## Selecting one of the crystals that contain magnesium by its minimum direct gap

The question is which of 12 crystals that contain magnesium has a minimum direct gap of 2.3 eV, within 0.1 eV. The minimum direct gap was calculated for one candidate at a time, with PBEsol in GPAW with local orbitals. Before these calculations, the structures were relaxed with a different method, r2SCAN.

The mean atomic mass of each candidate is already known and is listed below.

```
candidate,structure,mean atomic mass (u)
MgZnHgTe3,Imm2,112.2
MgPbS2,P3m1,73.9
Mg2Zn2Se3S,Pm,56.0
MgHgSe2,R3m,95.7
MgZnHgS3,P3m1,64.4
Mg5Te3Se2,C2/m,66.2
MgSc4ZnSe8,F-43m,64.4
MgS,P6_3mc,28.2
Mg2Cd2Te3Se,Cm,91.9
MgZn2TeSe2,P3m1,73.4
Mg2Cd2Te2SeS,Pmm2,80.0
MgGeP2,I-42d,39.7
```

The choice of the next candidate is guided by earlier results for crystals that contain magnesium, in which a higher mean atomic mass mostly coincided with a smaller minimum direct gap.

For the first candidate, MgZnHgTe3, the minimum direct gap comes out as 0.6 eV.

The value is too low. Moving to a lower mean atomic mass, the next candidate was MgZnHgS3, with 64.4 u, and it gave 0.8 eV.

Since the result is below the target, I chose a crystal with a lower mean atomic mass, namely MgS (28.2 u), which gave 3.2 eV.

Draw a straight line through the last two points. It reaches the target at a mean atomic mass of roughly 41.8 u. MgGeP2, at 39.7 u, is the closest match left. It gives 1.4 eV.

I have to report that the search did not turn up the crystal. From the data collected so far, and following the selection rule, its mean atomic mass ought to lie between 28.2 u and 39.7 u. No candidate that has not yet been tried sits in that window. For reference, the closest result was 1.4 eV for MgGeP2.